### Strain along [110] under uniaxial stress needed for a chosen density in Ba2ZrHfO6 (Fm-3m)

Question: at which strain along [110] under uniaxial stress does the density of Ba2ZrHfO6 (Fm-3m) reach 7.43 g/cm³, within 0.01 g/cm³? We answer this with PET-OMAD-S+D3(BJ) calculations in UPET. Runs can be done at -1.5, 0, +1.5 and +3 % and nowhere else. Any answer has to come from one of these settings.

Starting point: 0 %. This gives 7.48 g/cm³. The last result is too high. The relevant physics is that stretching a crystal usually lowers its density. +1.5 % lies on the side this suggests. Its result is 7.42 g/cm³.

The result falls within the tolerance. The search is done, with two runs in total. If exactly 7.43 g/cm³ is needed, interpolation points to about +1.25 %.